## Reaching a chosen refractive index in MgSe (rock salt) by adjusting the share of Se replaced by S

We determine the share of Se replaced by S at which the refractive index of MgSe (rock salt) reaches 2.34 within 0.01, using PBEsol calculations in VASP 6.6.1. Within this study, simulations are restricted to 0, 25, 50 and 100 %.

Initially, at 0 %, the value is 2.58.

An initial calculation at the limit of the range gave a value above the target. Only settings in one direction are therefore left, and 25 % follows with 2.51.

From a straight line through the two latest results, the target lies near 86 %. We use 100 %, the closest setting, and obtain 2.34.

The result agrees with the target of 2.34 within the tolerance, and the search is complete.

The table below collects every run reported here, ordered as carried out.

```
share replaced (%)  long-wavelength refractive index
0                                               2.58
25                                              2.51
100                                             2.34
```